We look for a crystal with a volume per atom of 58.5 Å³, give or take 1.0 Å³, among 15 crystals that contain hydrogen. The calculations use PBE+D3 in CP2K 2026.2 and are done for one candidate at a time. For each candidate, the mean atomic mass is known in advance. It is listed here.

```
candidate	structure	mean atomic mass (u)
CaAlSiH	P3m1	24.04
Ca2HN	P-3m1	23.79
Na3HI2	P4/mmm	53.96
AsHS3	R-3	34.42
Cs3HI2	P4/mmm	108.92
LiAgH2	R-3m	29.21
LiAs2HO6	R32	25.38
LiGaH4O4	P2/m	14.47
Li2H4BrClO2	P2_1/m	16.53
H4NF	P6_3mc	6.17
AlHO2	Cmc2_1	15.00
Rb5PH2	P4/mmm	57.54
LiHO	P4/nmm	7.98
BaGaGeH	P3m1	70.17
K4HBr3	P4/mmm	49.64
```

Earlier calculations on crystals that contain hydrogen show that the volume per atom mostly increases with the mean atomic mass. This rule, which we apply only to crystals that contain hydrogen, guides the choice.

Starting with LiAgH2, we find a volume per atom of 10.3 Å³.

The result is below the target. The next candidate should have a higher mean atomic mass, so we take Cs3HI2 (108.92 u) and obtain 58.0 Å³.

Since this crystal meets the target, the search is finished after two runs.